The aim here is a mean nearest-neighbour distance of 2.707 Å for CaPd2Ge2 (I4/mmm), accurate to 0.001 Å, and the setting to vary is the biaxial strain in the (001) plane. All runs use PBE in CP2K 2026.2. It is worth stating the constraint explicitly: the only settings available for runs are -1.5, 0, +1.5 and +3 %.

Starting at 0 %, we find 2.700 Å. The value so far is too low. Since stretching a crystal usually moves its atoms apart, the next setting should lie on the side this indicates, and so we take +3 %, which gives 2.707 Å. The run at +3 % gives 2.707 Å, close enough to 2.707 Å, and the search ends after two runs.